This search concerns InAlSb2 (P-4m2): which biaxial strain in the (110) plane gives a band gap of 0.461 eV, within 0.010 eV? Each run is a revTPSS calculation in VASP. Only the settings -1, 0, +1 and +2 % are available, so the search is limited to these values.

Run one is at 0 %. It gives 0.709 eV.

Since the value is too high and one run cannot tell the direction, we also run at -1 %. The result is 0.736 eV.

The last step made things worse, so the next setting, +2 %, lies on the other side. It gives 0.458 eV.

This meets the target of 0.461 eV within the tolerance. The search is complete.